## Searching among crystals of space group Cm for a crystal with a chosen band gap

Among 11 crystals of space group Cm, one with a band gap of 0.6 eV within 0.1 eV is sought. The calculations use PBE in GPAW, one candidate at a time. As input, the calculations used structures previously relaxed with LDA.

The mean atomic mass is already known for each candidate and is listed below.

| candidate | mean atomic mass (u) |
|---|---|
| Al2Ga3P5 | 41.80 |
| Zn5CdSe3S3 | 64.37 |
| Mg2Zn3O5 | 32.47 |
| HfGeSn2N4 | 68.07 |
| Ge2Sb2Se5 | 87.07 |
| In2Cd3GeO8 | 54.82 |
| Ga2SbP | 73.05 |
| Co2NiCu | 60.03 |
| Ga5SbTe5Se4 | 94.95 |
| Zn5CdTe2Se3S | 80.29 |
| AlIn5Sb5P | 103.40 |

For crystals of space group Cm, earlier results indicate that band gap mostly falls where mean atomic mass is higher. The search uses this to pick candidates.

For the first candidate, Mg2Zn3O5, the band gap comes out at 1.7 eV. Since the result is too high, HfGeSn2N4 is chosen next for its higher mean atomic mass of 68.07 u, and it gives 1.1 eV. Joining the last two results by a straight line gives a mean atomic mass of about 97.74 u. Ga5SbTe5Se4, with 94.95 u, is nearest among those left and yields 0.0 eV. Next, Zn5CdTe2Se3S is chosen, since its mean atomic mass of 80.29 u lies nearest to the 80.29 u given by a straight line through the last two results. It gives 1.0 eV. From the last two results, a straight line points to a mean atomic mass of about 86.15 u. Closest to that is Ge2Sb2Se5, with 87.07 u, which gives 0.0 eV. Closest so far is Zn5CdTe2Se3S, at 1.0 eV. Based on the results and the search rule, the wanted mean atomic mass lies between 80.29 u and 87.07 u, but none of the candidates still untried falls there. The search is therefore closed without a match.